The share of Na replaced by Ag at which the density of NaAlO2 (R-3m) reaches 6.74 g/cm³, within 0.20 g/cm³, is determined from calculations with r2SCAN+D4 in the unnamed code. The set of settings for which runs are possible is limited to 0, 33.3, 66.7 and 100 %.

The initial run is performed at 33.3 % and gives 4.69 g/cm³. As the value is too low and one run gives no indication of the direction to take, the calculation is repeated at 100 %, yielding 6.71 g/cm³. The target value, 6.74 g/cm³, is thus reached within the tolerance, and the search was stopped.